**MnCrSe2 (P-3m1): adjusting the pressure to match a given mean nearest-neighbour distance**

The task: find the pressure at which MnCrSe2 (P-3m1) has a mean nearest-neighbour distance of 2.610 Å, give or take 0.006 Å. Each trial is a PBE calculation run in VASP. For this exercise, a calculation can be done at 0, 2.5, 5 and 10 GPa, but not in between or beyond these values.

We start at 0 GPa. The result is 2.630 Å. So far the result is too high. Here it helps that pressure usually brings the atoms closer together. Following that, we move to 5 GPa, which gives 2.571 Å. Drawing a straight line through the last two points, we expect the target near 1.7 GPa. We run the closest setting, 2.5 GPa, and get 2.598 Å. Here the search runs out of settings. Between the neighbours 0 GPa and 2.5 GPa the result passes through 2.610 Å, but neither lands within the tolerance. We report 2.5 GPa as the closest, with 2.598 Å, and note that a straight line between the two results meets the target at about 1.6 GPa.